## Finding the thickness of a film with (11-20) faces that gives MgZn2CdS4 (P3m1) the right minimum direct gap

At what thickness of a film with (11-20) faces does MgZn2CdS4 (P3m1) arrive at a minimum direct gap of 2.845 eV, give or take 0.030 eV? The search below answers this with r2SCAN calculations in the unnamed code. Before these calculations, the crystal structures had been relaxed with a different method, PBEsol. Runs are available at 3.9, 5.9, 7.8 and 9.8 Å and at no other settings.

At 3.9 Å, the opening run comes out at 3.371 eV. The search began at the edge of the range, where the result turned out too high. That narrowed the options to settings on one side only, and the following run, with 5.9 Å, gives 3.048 eV. Heading the right way but not yet far enough, the search pushes on to 9.8 Å, where the result is 2.838 eV. With that, the target of 2.845 eV is met within the tolerance, and three runs turned out to be enough.